To find which of 11 crystals that contain strontium had a width of the top valence band of 0.45 eV (tolerance 0.05 eV), I calculated the width of the top valence band candidate by candidate using the unnamed plane-wave code with PBEsol. I started from the volume per atom values that earlier calculations had produced for the candidates:

\begin{tabular}{lrr}
\hline
candidate & structure & volume per atom (Å³) \\
\hline
SrCl2 & fluorite & 27.5 \\
SrTiO3 & cubic perovskite & 11.8 \\
Sr3AsN & Pm-3m & 25.6 \\
SrTe & rock salt & 36.0 \\
SrZrO3 & P4mm & 14.2 \\
SrZrO3 & Imma & 13.7 \\
SrO & rock salt & 16.8 \\
SrZrO3 & cubic perovskite & 14.1 \\
SrHfO3 & cubic perovskite & 13.8 \\
SrHfO3 & Imma & 13.5 \\
Sr3Zr2O7 & I4/mmm & 14.7 \\
\hline
\end{tabular}

I relied on a trend seen in earlier results for crystals that contain strontium: a larger volume per atom mostly came with a larger width of the top valence band. The first candidate was SrZrO3 (Imma), and its width of the top valence band came out as 0.38 eV. That was too low, so I took a crystal with a larger volume per atom next: Sr3Zr2O7, with a volume per atom of 14.7 Å³. It gave 0.47 eV. That was within the tolerance of the target, so this crystal was the one I was looking for.